Take MgCd2Te2Se (P3m1). We change its strain along [1-100] under uniaxial stress until the minimum direct gap is 1.592 eV, within 0.006 eV. The calculations are HSE06@PBE, done in GPAW 26.7.0. Before these calculations, the crystal structures had been relaxed. The method for that was PBEsol. The catch is that runs exist for -2.4, -1.6, -0.8 and 0 % and for nothing in between.

The search begins at 0 %, which gives 1.630 eV.

With the extreme setting yielding an excessive value in the first run, the remaining candidates all lie on a single side. The subsequent calculation at -0.8 % returns 1.593 eV. This is close enough to 1.592 eV. We are done, after two runs.